We search 9 crystals of space group P6_3/mmc that contain nickel for one with a volume per atom of 13.1 Å³, within 0.4 Å³. One candidate at a time is calculated with MACE-MPA-0 in MACE 0.3.16. We already know the mean atomic mass of each candidate. These values are listed here.

| candidate | mean atomic mass (u) |
|---|---|
| SrNiS3 | 48.50 |
| CoNi3 | 58.75 |
| HfNi2Sb | 104.41 |
| MnNiSi | 47.24 |
| InNi3 | 72.72 |
| NiSb | 90.23 |
| InNiO3 | 44.30 |
| NiPdGe | 79.25 |
| CoNiSi | 48.57 |

To decide which candidate to try, we use what is known about crystals of space group P6_3/mmc that contain nickel. Earlier results show that those with a higher mean atomic mass mostly have a larger volume per atom.

The first candidate is InNiO3. Its volume per atom comes out as 11.8 Å³. Too low. Following the rule of thumb, we pick CoNiSi, with a higher mean atomic mass of 48.57 u. The result is 10.8 Å³. CoNiSi gives a result further from the target, although the rule of thumb suggested otherwise. Other factors besides the mean atomic mass play a role. The search continues. To raise the result, we choose a higher mean atomic mass. The candidate CoNi3 (58.75 u) gives 10.9 Å³. To raise the result, we choose a higher mean atomic mass. The candidate InNi3 (72.72 u) gives 13.0 Å³. This crystal meets the target of 13.1 Å³ within the tolerance. The search ends here, after four runs.